In this exercise we ask at which share of Al replaced by Ga the lattice parameter a of LiAlO2 (P4_12_12) reaches 5.238 Å, within 0.008 Å. We answer it with PBE calculations in VASP. For this exercise, a calculation can be done at 0, 25, 50, 75 and 100 %, but not in between or beyond these values.

The first run, at 50 %, gives 5.298 Å.

Too high so far. To see which way the value moves, we make a second run at 25 %, which gives 5.259 Å.

The last two runs define a straight line that meets the target at around 12 %. At 0 %, the closest setting, we get 5.221 Å.

Settings 0 % and 25 % sit next to each other and bracket the target of 5.238 Å, but both results fall outside the tolerance. So there is no setting to report, only the closest one, 0 %, which gives 5.221 Å. Interpolating linearly between the two gives an estimate of about 11 %.